We look for the strain along [100] under uniaxial stress that gives NbWO4 (Cmmm) a density of 8.11 g/cm³, to within 0.01 g/cm³. Each run is a PBE calculation in the unnamed code. The choice of settings is fixed. Calculations can be done at -2.4, -1.6, -0.8 and 0 %, and at no other values.

Run one is at -2.4 %. It yields 8.23 g/cm³. Our value is too high. Because stretching a crystal usually lowers its density, the search moves toward -0.8 %. That run gives 8.15 g/cm³. The linear estimate from the last two runs is 0.00 %. Nearest to that is 0 %, which gives 8.11 g/cm³. That is close enough to 8.11 g/cm³. The search stops after three runs.